Worked exercise: searching crystals that contain gallium for a given minimum direct gap

Exercise: search 11 crystals that contain gallium for a minimum direct gap of 0.992 eV. The tolerance is 0.100 eV. We calculate one candidate at a time with PBEsol in VASP.

We already know the formation energy for every candidate from earlier calculations. They are collected in the following table.

```
candidate      structure  formation energy (eV/atom)
GaIn3O6              R32                      -1.715
Ga2O3               Pbcn                      -1.908
AlGa2InP4          P-4m2                      -0.379
AlGaCu2O4           R-3m                      -1.773
Ga4SnO8             C2/m                      -1.917
Y3GaO6                R3                      -3.174
Ga8As5P3             R3m                      -0.338
Ga3In2B3N8            Pm                      -0.302
Sc4AlGaIn4N10         Pm                      -0.868
GaCuO2            Pna2_1                      -1.244
Sr2TaGaO6          Fm-3m                      -2.882
```

For crystals that contain gallium, earlier results link the formation energy to the minimum direct gap. A higher formation energy mostly comes with a smaller minimum direct gap. The search follows this trend.

The first candidate is Sr2TaGaO6. Its minimum direct gap comes out as 3.935 eV. This is too high. So we choose a crystal with a higher formation energy: Sc4AlGaIn4N10, with -0.868 eV/atom. It gives 1.710 eV. We are above the target. We therefore move to a higher formation energy. The candidate Ga3In2B3N8 has -0.302 eV/atom and gives 0.366 eV. A linear estimate from the last two results suggests a formation energy of about -0.566 eV/atom. Among those left, AlGa2InP4 is nearest, at -0.379 eV/atom. Its result is 1.350 eV. The last result lies above the target. We pick Ga8As5P3, since its formation energy of -0.338 eV/atom is higher. Its result is 0.764 eV. Consider the range that the search rule and the earlier results allow. The wanted formation energy lies between -0.379 eV/atom and -0.338 eV/atom. We check the untried candidates against this range. None of them falls inside it. The best result remains 0.764 eV, obtained for Ga8As5P3.